The task: find the biaxial strain in its plane that gives NbBiSe2S2 (single layer) a minimum direct gap of 0.544 eV, within 0.030 eV. We calculate with PBE in CP2K 2026.2. Only a fixed set of settings is available: 0, +1.5, +3 and +4.5 %.

Run one uses 0 % and yields 0.478 eV. With the first run placed at the extreme end of the range and its result too low, the search could only move in one direction. +1.5 % was therefore tried next, giving 0.635 eV. No setting meets the target of 0.544 eV. The settings 0 % and +1.5 % are neighbours, and the target lies between their results. Neither result falls within the tolerance. The closest is 0 %, with 0.478 eV. A straight line between the two results reaches 0.544 eV at about +0.6 %.